### Adjusting thickness of a film with (100) faces to reach a set work function for CaMnSn (P4/nmm)

Search over the thickness of a film with (100) faces for CaMnSn (P4/nmm), target work function 3.40 eV, tolerance 0.02 eV. Method PBEsol, program GPAW 26.7.0. Settings that can be run are limited to 4.4, 6.7, 8.9 and 11.1 Å.

The first calculation, at 8.9 Å, yields 3.47 eV. With the value too high and only one run so far, the next run is at 6.7 Å. It gives 3.40 eV. The target was 3.40 eV, and this result is within tolerance. Done.